We determine the biaxial strain in its plane at which NbSe2 (single layer) has a mean nearest-neighbour distance of 2.6255 Å. The tolerance is 0.0010 Å. Calculations use SevenNet-0 as implemented in SevenNet. Calculations are available only at -2.4, -1.2, 0, +1.2 and +2.4 %.

At +1.2 %, the first calculation yields 2.6320 Å. The current result is too high. It is known that stretching a crystal usually moves its atoms apart. This points to −1.2 %, which yields 2.6193 Å. A linear estimate from the last two runs points to about 0.0 %. We run the closest available setting, 0 %. This yields 2.6254 Å. The target, 2.6255 Å, is thus met within the tolerance. In total the search took three runs.